The aim was to identify which of 11 crystals with the wurtzite structure had a formation energy of -1.3160 eV/atom within 0.0500 eV/atom. Candidates were calculated one after the other with TPSS in VASP. The volume per atom of each candidate, known from earlier calculations, is listed below.

| candidate | volume per atom (Å³) |
|---|---|
| TaN | 13.1 |
| InN | 16.0 |
| ZnTe | 29.1 |
| AlSb | 29.9 |
| ZnSe | 23.3 |
| BeO | 7.0 |
| VN | 10.7 |
| HfN | 14.7 |
| BN | 6.0 |
| CdSe | 29.8 |
| AlN | 10.5 |

Among crystals with the wurtzite structure, a larger volume per atom had mostly gone with a higher formation energy in earlier results, and this was used to select the next candidate. First, -0.1257 eV/atom was obtained for AlSb. This result was too high, so a crystal with a smaller volume per atom was taken next: HfN, with 14.7 Å³, gave -1.2977 eV/atom. The search among crystals ended here, as this candidate matched the target within the tolerance.